Screening of crystals that contain boron by volume per atom

Among 8 crystals that contain boron, the one with a volume per atom of 20.81 Å³, within 0.50 Å³, is sought. The volume per atom is calculated with PBE in VASP 6.6.1 for one candidate at a time.

Known values of the mean atomic mass for the candidates are collected in the table below.

| candidate | structure | mean atomic mass (u) |
|---|---|---|
| B4AsN3 | Pmm2 | 20.0 |
| TiB5 | Pmmm | 17.0 |
| IrB3 | P4/mmm | 56.2 |
| B3I | Cu3Au type | 39.8 |
| Cr3B4 | P-43m | 28.5 |
| NaBI4 | P4/mmm | 90.2 |
| YbB2 | P6/mmm | 64.9 |
| AlFeB3 | cubic perovskite | 23.1 |

In earlier results for crystals that contain boron, the volume per atom is mostly larger when the mean atomic mass is higher. The selection of candidates is based on this. The first candidate is Cr3B4, for which a volume per atom of 9.51 Å³ is obtained. A higher mean atomic mass is sought in the next candidate because the last result lies below the target. This leads to YbB2, with 64.9 u, which gives 11.62 Å³. This result is below the target, so a crystal with a higher mean atomic mass is taken next: NaBI4, whose mean atomic mass is 90.2 u. It gives 35.03 Å³. The search was ended at this stage. According to the guiding rule and the values computed so far, a mean atomic mass between 64.9 u and 90.2 u would be required. None of the untried candidates has a mean atomic mass in that range. The closest value, 11.62 Å³, was obtained for YbB2.